Out of 13 crystals that contain nitrogen, which one has a minimum direct gap of 4.2 eV, to within 0.1 eV? I calculated the candidates one by one with LAK in VASP. The atomic positions and cell shapes were taken from a prior HSE06 relaxation. Each candidate's mean atomic mass is known beforehand and shown below.

<table>
<tr><th>candidate</th><th>mean atomic mass (u)</th></tr>
<tr><td>Si5SnN8 (Pm)</td><td>26.5</td></tr>
<tr><td>Hf2CN4 (P-3m1)</td><td>60.7</td></tr>
<tr><td>Mg3N2 (P6_3/mmc)</td><td>20.2</td></tr>
<tr><td>MgAlNO (Pmc2_1)</td><td>20.3</td></tr>
<tr><td>AlBN2 (R3m)</td><td>16.5</td></tr>
<tr><td>AlCdNO (Pmc2_1)</td><td>42.3</td></tr>
<tr><td>Si2N2O (Cmc2_1)</td><td>20.0</td></tr>
<tr><td>Si3Sn3N8 (Pm)</td><td>39.5</td></tr>
<tr><td>Sc2AlN3 (C2/c)</td><td>26.5</td></tr>
<tr><td>Sc2InN3 (C2/c)</td><td>41.1</td></tr>
<tr><td>Sc2GaN3 (C2/c)</td><td>33.6</td></tr>
<tr><td>ScGaN2 (R-3m)</td><td>35.7</td></tr>
<tr><td>ZnAlNO (Pmc2_1)</td><td>30.6</td></tr>
</table>

Among crystals that contain nitrogen, the earlier results show a trend: a higher mean atomic mass mostly comes with a smaller minimum direct gap. This tells us where to look. The first candidate, Si2N2O, gives 5.6 eV. Since the result is too high, I moved to a crystal with a higher mean atomic mass, namely ScGaN2 (35.7 u), which gives 3.5 eV. A straight line through the last two results puts the target at a mean atomic mass of about 30.5 u. Of the remaining candidates, ZnAlNO is closest, at 30.6 u, and it gives 3.2 eV. ZnAlNO does not follow the rule of thumb: its result is further from the target. So other factors besides the mean atomic mass play a role. Since the result is too low, I moved to a crystal with a lower mean atomic mass, namely MgAlNO (20.3 u), which gives 4.2 eV. This crystal matches the target within tolerance, which ends the search.